We want to find the share of S replaced by Se at which KNaH2S2 (Pm) has a mean nearest-neighbour distance of 1.831 Å, give or take 0.006 Å. The runs use r2SCAN in VASP 6.6.1. Only the following settings are available for runs: 0, 25, 50, 75 and 100 %.

We start at 25 % and get 1.866 Å. That is too high, and one run does not tell us which way to go, so we try 50 % next. It gives 1.894 Å.

That moved away from the target. We go the other way, to 0 %, and get 1.835 Å. Since the value is within the tolerance, the workflow stops at this point.